# Search among crystals that contain copper for a crystal with a set maximum zone-centre phonon frequency without LO shift

The question addressed is which of 12 crystals that contain copper has a maximum zone-centre phonon frequency without LO shift of 212 cm⁻¹, within 20 cm⁻¹. The maximum zone-centre phonon frequency without LO shift is calculated one candidate at a time with MACE-MPA-0 in MACE.

The mean atomic mass of each candidate is already known and is listed below.

\begin{tabular}{lrr}
\hline
candidate & structure & mean atomic mass (u) \\
\hline
Ti2CuIr & P4/mmm & 87.9 \\
HfCdCu2O4 & P-3m1 & 60.2 \\
Cu2AgSn & F-43m & 88.4 \\
AlCuO2 & P3m1 & 30.6 \\
Co2Cu3AgSn2 & R3m & 81.7 \\
CoCu3 & Imm2 & 62.4 \\
FeCuP2O7 & C2 & 26.7 \\
Al3CuPt4 & P3m1 & 115.6 \\
Mg2ScCuS4 & I-42m & 35.7 \\
La2CuAgSi2 & P-6m2 & 84.2 \\
CuRh2Sn & Heusler & 97.0 \\
Al4NiCu2Pt & P4/mmm & 61.1 \\
\hline
\end{tabular}

Among crystals that contain copper, a higher mean atomic mass has mostly been found together with a lower maximum zone-centre phonon frequency without LO shift in earlier results. The choice of the next candidate is guided by this.

A first calculation was made for CoCu3, giving 243 cm⁻¹. Since the result was too high, Co2Cu3AgSn2 was chosen next for its higher mean atomic mass of 81.7 u. A value of 201 cm⁻¹ was obtained. The result matches the target, 212 cm⁻¹, and this crystal is accepted. The search is completed after two runs.